The question here is which biaxial strain in the (001) plane brings the volume per atom of ZnCd2SnO4 (Pm) to 14.67 Å³, within 0.02 Å³. We answer it with r2SCAN+D3(BJ) calculations in VASP. Only -2.4, -1.2, 0, +1.2 and +2.4 % are available as settings for the runs.

To begin with, a run at +1.2 % gives 14.77 Å³.

The value so far is too high. Since stretching a crystal usually gives it more volume, the next setting to try is 0 %, which gives 14.66 Å³. That is close enough, and the search ends.